A crystal with the wanted Young's modulus among crystals of space group Immm that contain oxygen

The target was a Young's modulus of 226 GPa, within 7 GPa. The candidates were 13 crystals of space group Immm that contain oxygen. I calculated one at a time, with PBEsol in the unnamed code. Earlier calculations give the mean nearest-neighbour distance for each candidate:

```
candidate	mean nearest-neighbour distance (Å)
Y2TaAs3O	2.45
SrY2CoO5	2.17
Hf2SiSnO8	1.91
Sr3Fe2O5	2.09
SrCa2O3	2.32
SiGeSn6O16	1.94
Li2FeO2	1.92
Ru3WO8	1.93
Li2PtO2	1.95
SrCd2O3	2.27
Hf3WO8	2.03
Ti2SiGeO8	1.85
IrRu3O8	1.94
```

Among crystals of space group Immm that contain oxygen, a larger mean nearest-neighbour distance mostly goes with a lower Young's modulus. That guides the choice here. I started with Y2TaAs3O, which gave 108 GPa. The result was below the target. So I went to a smaller mean nearest-neighbour distance and chose SrY2CoO5 (2.17 Å). That gave 163 GPa. The last two results, on a straight line, call for a mean nearest-neighbour distance near 1.85 Å. Among the remaining crystals, Ti2SiGeO8 is closest with 1.85 Å. Its result was 336 GPa. From the last two results, a linear estimate suggests a mean nearest-neighbour distance of about 2.05 Å. So I ran Hf3WO8, whose mean nearest-neighbour distance of 2.03 Å is closest. That gave 223 GPa. That matches 226 GPa within the tolerance. This is the one. It took four runs.